Which of 10 crystals that contain nitrogen has a minimum direct gap of 1.015 eV, within 0.100 eV? The minimum direct gap is calculated with r2SCAN in VASP, one candidate at a time.

Earlier calculations give the mean nearest-neighbour distance of all candidates. They are collected in the following table.

```
candidate	structure	mean nearest-neighbour distance (Å)
ScCuNF	P3m1	1.95
Y2AlInN4	P3m1	2.09
LiCSN	P6_3mc	1.48
Hf2CN4	P-3m1	1.71
Al2PN	P-4m2	2.06
MgMoN2	P6_3/mmc	2.13
YScN2	I4_1/amd	2.29
Tl3Se3N	R3m	2.46
Mg2TaN3	C2/m	2.13
LaZrNO2	I2_12_12_1	2.19
```

The selection was guided by earlier results for crystals that contain nitrogen, according to which those with a larger mean nearest-neighbour distance mostly have a smaller minimum direct gap.

The search begins with LaZrNO2, which gives 2.856 eV.

Too high. Next is Tl3Se3N, whose mean nearest-neighbour distance is larger (2.46 Å). Result: 0.388 eV.

A straight line through the last two results puts the target at a mean nearest-neighbour distance of about 2.39 Å. Of those left, YScN2 comes nearest (2.29 Å) and gives 0.473 eV.

No untried candidate lies between 2.19 Å and 2.29 Å in mean nearest-neighbour distance, which is the range indicated for the wanted crystal by the results and the search rule. The search was therefore stopped after three runs. Closest value recorded: 0.473 eV, for YScN2.